## Looking through indium vacancies in crystals that contain arsenic for a target value of defect formation energy

Target: a defect formation energy of 1.74 eV, within 0.06 eV, for one of 13 indium vacancies in crystals that contain arsenic. Calculations are done one at a time with SevenNet-l3i5 in SevenNet 0.13.0.

From previous calculations, the maximum shift of a host atom of each candidate is listed below.

```
candidate,crystal structure,defect,max. shift of a host atom (Å)
GaIn3As2P2,P3m1,"In vacancy (next to 4 P), cell of 31 atoms",0.23
In5AsP4,R3m,"In vacancy (site 5 of 5), cell of 29 atoms",0.32
Al2In2AsP3,R3m,"In vacancy (next to 4 P), cell of 31 atoms",0.29
AlGaIn4As6,Cm,"In vacancy (site 2 of 2), cell of 35 atoms",0.38
In3AsP2,P3m1,"In vacancy (next to 1 As and 3 P), cell of 23 atoms",0.28
In3As2P,P3m1,"In vacancy (next to 3 As and 1 P), cell of 23 atoms",0.31
In7SbAs6,I-4m2,"In vacancy (site 4 of 4), cell of 27 atoms",0.40
GaIn5SbAs5,P3m1,"In vacancy (site 1 of 5), cell of 47 atoms",0.33
In2AsN,R3m,"In vacancy (3-fold site), cell of 51 atoms",0.58
AlInAs2,Cm,"In vacancy (site 2 of 3), cell of 23 atoms",0.39
In4Sb3As,P-43m,"In vacancy, cell of 31 atoms",0.39
In8As7P,I-42m,"In vacancy (next to 3 As and 1 P), cell of 31 atoms",0.35
GaInAs2,R3m,"In vacancy, cell of 27 atoms",0.44
```

Choice of candidate uses a trend from earlier results: among indium vacancies in crystals that contain arsenic, those with a larger maximum shift of a host atom mostly have a lower defect formation energy. For the In vacancy in GaIn3As2P2, taken first, the defect formation energy is 2.90 eV. To bring the value down, the In vacancy in In7SbAs6 is chosen (maximum shift of a host atom 0.40 Å, larger). Result: 1.48 eV. A straight line through the last two results puts the target at a maximum shift of a host atom of about 0.37 Å. Nearest among those left is the In vacancy in AlGaIn4As6 (0.38 Å), which gives 1.79 eV. That matches. Search done after three runs.